To find which of 11 phosphorus-doped crystals has a substitution energy of 1.86 eV within 0.20 eV, I calculated the candidates one by one using Quantum ESPRESSO at the PBEsol level. For each candidate, the change in volume per atom was already available from earlier calculations. These values are as follows.

```json
[
  {"candidate": "Ca3PbO", "crystal structure": "Pm-3m", "defect": "P-doped, cell of 35 atoms", "change in volume (%)": 4.987},
  {"candidate": "Nb2CN", "crystal structure": "Amm2", "defect": "P-doped, cell of 24 atoms", "change in volume (%)": 4.241},
  {"candidate": "HgSe", "crystal structure": "R3m", "defect": "P-doped, −1.2% biaxial strain in the (111) plane, cell of 32 atoms", "change in volume (%)": -0.770},
  {"candidate": "Na3SbO3", "crystal structure": "I-43m", "defect": "P-doped, cell of 28 atoms", "change in volume (%)": 4.535},
  {"candidate": "ZnCuO2", "crystal structure": "P3m1", "defect": "P-doped, cell of 36 atoms", "change in volume (%)": 2.443},
  {"candidate": "ZrTiSeC", "crystal structure": "R3m", "defect": "P-doped, cell of 28 atoms", "change in volume (%)": -0.947},
  {"candidate": "ZnO", "crystal structure": "P4_2/mnm", "defect": "P-doped, cell of 32 atoms", "change in volume (%)": 3.259},
  {"candidate": "BaRh2As2", "crystal structure": "I4/mmm", "defect": "P-doped, cell of 25 atoms", "change in volume (%)": -0.737},
  {"candidate": "Mg2Zn2Se3S", "crystal structure": "P3m1", "defect": "P-doped, cell of 32 atoms", "change in volume (%)": 0.425},
  {"candidate": "Si4SnC5", "crystal structure": "Cm", "defect": "P-doped, cell of 30 atoms", "change in volume (%)": 3.397},
  {"candidate": "AlN", "crystal structure": "zinc blende", "defect": "P-doped, cell of 54 atoms", "change in volume (%)": 2.787}
]
```

Among phosphorus-doped crystals, a larger change in volume per atom has mostly gone with a higher substitution energy in earlier results. This guided the choice of candidates.

I began with P-doped Ca3PbO, which gave 4.97 eV. As the result was above the target, the next candidate needed a smaller change in volume per atom. P-doped ZnCuO2, with 2.443 %, gave 1.81 eV. This crystal is the one that was sought, and the search ended after two runs.